This search addresses the biaxial strain in the (0001) plane at which Ga2SeS (R3m) attains a minimum direct gap of 1.532 eV (tolerance 0.040 eV), using VASP 6.6.1 at the r2SCAN+D3(BJ) level. Calculations were restricted to -1, 0, +1 and +2 %.

An initial run at 0 % yields 1.746 eV.
Since the value is too high and its dependence on the setting is not yet known, a run at −1 % is added, giving 2.012 eV.
The target is estimated at roughly +0.8 % by a straight line through the last two points. The calculation is performed at the nearest available setting, +1 %, giving 1.507 eV.
With this value, the target of 1.532 eV is reached within the tolerance after three runs, and the search was stopped.